For Zn3HgS4 (P3m1), the biaxial strain in the (0001) plane is sought at which the minimum direct gap comes to 1.93 eV (within 0.01 eV). Calculations with mBJ in VASP were used for this. All structures were relaxed with PBE before these calculations were carried out. It should be kept in mind that calculations are possible at -1.5, -0.75, 0, +0.75 and +1.5 % and at no other settings.

The initial run was done at 0 % and yields 1.99 eV. Because the value lies above the target and the direction is unknown after one run, a run at -1.5 % followed. It gives 1.93 eV. The target of 1.93 eV is thus met within tolerance, and the search stops here.